**The mean nearest-neighbour distance across crystals of space group P1 that contain nitrogen and the search for a target value**

Among 12 crystals of space group P1 that contain nitrogen, we look for a mean nearest-neighbour distance of 2.091 Å, allowing a tolerance of 0.020 Å. The mean nearest-neighbour distance is computed with PBEsol in VASP 6.6.1, one candidate at a time. The following table gives the mean atomic mass, which is known for all candidates.

| candidate | mean atomic mass (u) |
|---|---|
| Ti2SiGeN4O2 | 28.4 |
| Ga6AsP3N2 | 51.2 |
| Mg4Hf2SiGeN8 | 41.7 |
| YSc2GaN4 | 38.1 |
| ZrSi2GeN4O2 | 30.8 |
| MgZnIn2Si2N6 | 38.3 |
| YSc2AlN4 | 32.7 |
| YSc2InN4 | 43.7 |
| Hf3Si6Ge3N16 | 40.9 |
| Ta3NbV2N3 | 86.6 |
| ScAl3B2N6 | 19.3 |
| Zn4SiGe3N8 | 38.7 |

Earlier results for crystals of space group P1 that contain nitrogen show that those with a higher mean atomic mass mostly have a larger mean nearest-neighbour distance. This tendency guides the choice among the candidates.

A first calculation for ZrSi2GeN4O2 yields 1.734 Å.

The result lies below the target. Moving to a higher mean atomic mass, we calculate Ga6AsP3N2 (mean atomic mass 51.2 u) and find 2.103 Å.

With this result, the crystal sought has been found, after two runs in total.